We seek, among 9 crystals of two elements, a crystal whose refractive index is 2.081 to within 0.040. Each candidate is calculated in turn using PBEsol+D3(BJ) in Quantum ESPRESSO. Before the calculations, each structure was relaxed using PBEsol. The table lists the minimum direct gap of every candidate, taken from earlier calculations.

```
candidate          minimum direct gap (eV)
Si3N4 (P6_3/m)                        4.38
SiO2 (rutile)                         5.35
SiO2 (fluorite)                       1.91
GaN (wurtzite)                        1.92
ZnS (zinc blende)                     2.08
SiO2 (P3_121)                         6.02
SiO2 (I4_1/amd)                       6.77
SiO2 (P3_221)                         6.02
AlP (zinc blende)                     3.12
```

For crystals of two elements, earlier results indicate that the refractive index is mostly lower where the minimum direct gap is larger. The choice of candidates follows this trend. The first run concerns AlP and gives 2.887. This result is too high. A crystal with a larger minimum direct gap is tried next. That is SiO2 (I4_1/amd), with a minimum direct gap of 6.77 eV. It gives 1.808. The result falls short of the target. We therefore choose SiO2 (rutile), whose minimum direct gap is smaller (5.35 eV), and obtain 1.866. This is too low, so a crystal with a smaller minimum direct gap is tried next: Si3N4, whose minimum direct gap is 4.38 eV. It gives 2.076. Since this agrees with the target 2.081, the crystal sought has been found.